For 12 films that contain arsenic, the task is to find one whose electron affinity equals 4.662 eV within 0.040 eV, by calculating the electron affinity of single candidates in CP2K with PBE+D3(BJ). These calculations start from structures relaxed with a different method, PBE.

The band gap of each candidate is known from earlier calculations and is listed below.

| candidate | crystal structure | film | band gap (eV) |
|---|---|---|---|
| GaInSbAs(11-20) | R3m | 6.6 Å | 0.2 |
| Al4GaAs5(11-20) | R3m | 8.1 Å | 1.2 |
| AlIn2As3(11-20) | P3m1 | 4.3 Å | 1.7 |
| In2BAs3(11-20) | P3m1 | 4.1 Å | 1.5 |
| GaAlAs2(11-20) | R3m | 6.1 Å | 0.3 |
| Ga4InSb2As3(010) | Imm2 | 8.5 Å | 0.4 |
| BAs(110) | zinc blende | 10.2 Å | 0.5 |
| Ga3SbAs2(11-20) | P3m1 | 4.2 Å | 1.3 |
| GaInAsN(11-20) | R3m | 5.6 Å | 0.2 |
| InAs(11-20) | wurtzite | 8.7 Å | 1.0 |
| GaInAs2(11-20) | P3m1 | 8.4 Å | 1.1 |
| In2AsP(11-20) | R3m | 4.3 Å | 1.7 |

Among films that contain arsenic, a larger band gap has mostly been found together with a smaller electron affinity in earlier results, and the search is guided accordingly.

1. Al4GaAs5(11-20) was calculated first and yielded 4.173 eV.
2. Being below the target, the result points to a smaller band gap. For BAs(110) (band gap 0.5 eV), the calculation gave 4.636 eV.

This crystal reproduces 4.662 eV within the tolerance and is therefore the one that was looked for.